Finding a crystal with a given band gap among crystals that contain aluminium

There are 11 crystals that contain aluminium to choose from. The aim is a band gap of 2.891 eV, within 0.100 eV. Candidates are calculated one after the other with mBJ in VASP 6.6.1. All structures had already been relaxed with PBE. This is a different method from the one used for the values.

The table below lists the mean atomic mass of each candidate. These values are already known.

```
candidate    structure  mean atomic mass (u)
ScAl2InN4           Pm                 33.72
VAlAg4O6          F222                 50.45
GaAl3N4             Cm                 25.84
LuAlO3            C2/m                 49.99
Y3AlO6              Cm                 38.97
Al2In3As2P3         Cm                 64.12
La2YAl3O9         Cmmm                 39.44
Al2GaInN4           P1                 36.82
AlGa2AsP2         P3m1                 50.55
RbHf2AlS5O        Amm2                 64.57
Al3As2P           Imm2                 43.63
```

Among crystals that contain aluminium, a higher mean atomic mass mostly goes with a smaller band gap. Earlier results show this. We use it to choose the next candidate. The first candidate is Al2In3As2P3. Its band gap comes out at 1.670 eV. The value is too low. We therefore choose a crystal with a lower mean atomic mass. That crystal is VAlAg4O6, with 50.45 u. It gives 0.466 eV. VAlAg4O6 did not bring the value closer to the target. The rule of thumb fails in this case. So the mean atomic mass does not settle everything. We go on with the search. Since the result is too low, the next candidate has a lower mean atomic mass. It is ScAl2InN4, whose mean atomic mass is 33.72 u. The calculation gives 3.097 eV. A linear estimate suggests a mean atomic mass of about 35.03 u. No remaining candidate is closer to this than Al2GaInN4, at 36.82 u. The calculation gives 2.847 eV. This value is close enough to 2.891 eV. The search is complete after four runs.